# Which of the crystals of space group C2 has the wanted volume per atom?

Using PBEsol in the unnamed plane-wave code, we calculate the volume per atom of 11 crystals of space group C2 one at a time until one reaches 24.49 Å³, within 0.60 Å³. The table lists the mean atomic mass of each candidate, which we already know.

```
candidate     mean atomic mass (u)
ZrTi3Mo4Si8                  52.71
Mg2Cd3Sn3O8                  54.37
Si5Sn7                       80.95
LaYGe2O7                     44.10
AlGa3In2As6                  76.28
LaYTa2O8                     59.81
HfTiN2                       63.59
Zn5Te2S3                     67.83
Na8Ti3SnO12                  26.59
Zn2Ge2Sb3P                   84.03
GaAg2BTe2Se2                 88.68
```

Among crystals of space group C2, a higher mean atomic mass mostly goes with a larger volume per atom, according to earlier results. This guides our next pick.

1. We start with HfTiN2, whose volume per atom comes out at 10.45 Å³.
2. Too low. A higher mean atomic mass should help, so we try Zn2Ge2Sb3P (84.03 u) and get 25.70 Å³.
3. The last two results, on a straight line, place the target at a mean atomic mass near 82.41 u. Si5Sn7 lies closest with 80.95 u and gives 28.00 Å³.
4. Contrary to the rule of thumb, Si5Sn7 takes us further from the target. Clearly, the mean atomic mass is not all that counts. We need a lower value, so we choose Zn5Te2S3, with a lower mean atomic mass of 67.83 u. Its result is 22.34 Å³.
5. A straight line through the last two results puts the target at a mean atomic mass of about 72.81 u. Of the candidates left, AlGa3In2As6 comes nearest (76.28 u), and it gives 24.43 Å³.

The search ends at AlGa3In2As6: it gives 24.43 Å³, close enough to 24.49 Å³.